To find the biaxial strain in the (0001) plane at which MgCdSeS (P3m1) has a band gap of 1.58 eV within 0.01 eV, runs at several settings are calculated with PBE in SIESTA. Calculations are available only at -0.75, 0, +0.75 and +1.5 %.

Starting at +0.75 %, the result is 1.66 eV.

This is above the target. One run does not show which way to go, so a second run is made at -0.75 %. It gives 1.73 eV.

Going the other way, the next run is at +1.5 %, which gives 1.58 eV.

The target is reached within the tolerance, and the search finishes here.